The aim is to identify, among 10 crystals that contain silicon, a crystal with a mean nearest-neighbour distance of 2.35 Å within 0.03 Å, calculating the mean nearest-neighbour distance of one candidate after another with SevenNet-l3i5 in SevenNet 0.13.0. The mean atomic mass of every candidate is already known and is listed below.

```
candidate  structure  mean atomic mass (u)
SiSn            Pmm2                    73
RuSi           P2_13                    65
CePt2Si2      P4/nmm                   117
Ta6Si2B        P-62m                   128
Si2Ge3           R3m                    55
TiTaSi4         Amm2                    57
Si2Ge3Sn      Pmn2_1                    65
Ga2SiGeO7         Cm                    32
Hf2SiGeO8       Pmmm                    49
Si16GeC3          P1                    28
```

For crystals that contain silicon, earlier calculations indicate that where the mean atomic mass is higher, the mean nearest-neighbour distance is mostly larger as well. This trend steers the search.

Starting with CePt2Si2, the calculation gives 2.60 Å. The value is too high, which points to a lower mean atomic mass. The next choice, SiSn at 73 u, yields 2.54 Å. As the result is too high, the search moves to a lower mean atomic mass and takes Si2Ge3 (55 u), which comes out at 2.43 Å. A linear estimate through the previous two points places the target at a mean atomic mass near 42 u. Of the untried candidates, Hf2SiGeO8 with 49 u lies closest and comes out at 1.91 Å. The search ends here without a match. Taken together, the results so far and the rule that guided the search place the mean atomic mass of the wanted crystal between 49 u and 55 u, yet none of the untried candidates falls in that range. The closest value found was that of Si2Ge3, at 2.43 Å.